Which pressure gives In2SeS (R3m) a band gap of 0.67 eV, within 0.01 eV? This is found by calculation, with PBE+D3(BJ) in GPAW. The choice is restricted to 0, 2, 4 and 6 GPa.

Starting at 0 GPa, the value comes out at 0.50 eV. 2 GPa comes next and gives 0.55 eV. The opening run, made at the end of the range, came out too low, which left only one direction to search. On a linear estimate the target lies at about 6.8 GPa. The nearest setting that can be used is 6 GPa. It gives 0.79 eV. A straight line through the last two runs reaches the target at about 4.0 GPa. The nearest available setting, 4 GPa, gives 0.67 eV. The result is within the tolerance. The search is complete after four runs.